I wanted to find out which of 8 crystals of space group Cm had a band gap of 0.530 eV, within 0.030 eV. The candidates were calculated one at a time with HSE06 in VASP 6.6.1. The crystal structures used here had been relaxed beforehand with r2SCAN+D3(BJ).

For all candidates, the mean atomic mass was already available, as shown in the table.

| candidate | mean atomic mass (u) |
|---|---|
| ZrSn3Se7S | 86.0 |
| Sn3Se5S | 87.0 |
| TiSn3SeS7 | 58.9 |
| W4TeSe4S3 | 106.3 |
| Sb4Te5Se | 120.4 |
| GaSb3Te2Se3S | 95.9 |
| ScSb3Te2Se4 | 98.1 |
| Bi3SbTe3Se3 | 136.8 |

Among crystals of space group Cm, a higher mean atomic mass had mostly come with a smaller band gap in earlier results, so this trend was followed when picking candidates.

1. For the first candidate, TiSn3SeS7, the band gap was 1.205 eV.
2. The value was too high. The next candidate therefore had a higher mean atomic mass: ScSb3Te2Se4, with 98.1 u, which gave 0.973 eV.
3. To bring the value down, a candidate with a higher mean atomic mass was needed. The choice was Bi3SbTe3Se3, at 136.8 u, and its result was 0.542 eV.

This was the crystal that was being looked for, so the search ended.